### Screening crystals that contain yttrium for a target Debye temperature

Among 10 crystals that contain yttrium, one with a Debye temperature of 371.7 K, within 20.0 K, is sought. Each candidate gets its own PBEsol calculation in Quantum ESPRESSO.

Earlier calculations give the mean nearest-neighbour distance of every candidate:

```
candidate,mean nearest-neighbour distance (Å)
YB2 (P6/mmm),2.16
YSc2AlN4 (Cm),2.16
NaYO2 (R-3m),2.34
YScN2 (I4_1/amd),2.27
RbYO2 (R-3m),2.45
YInN2 (I4_1/amd),2.30
YRh2 (cubic Laves),2.78
Y2AgAu (Heusler),3.08
LaY (P4/mmm),3.57
La3Y (Cu3Au type),3.62
```

Guide for the choice: in earlier results for crystals that contain yttrium, mean nearest-neighbour distance and Debye temperature mostly move in opposite directions, a larger mean nearest-neighbour distance with a lower Debye temperature.

1. First candidate: YSc2AlN4, with a Debye temperature of 741.5 K.
2. Since the value is too high, Y2AgAu is tried next for its larger mean nearest-neighbour distance of 3.08 Å. It gives 226.5 K.
3. A straight line through the last two results puts the target at a mean nearest-neighbour distance of about 2.82 Å. Of those left, YRh2 comes nearest (2.78 Å) and gives 358.0 K.

The search ends here, with this crystal as the answer.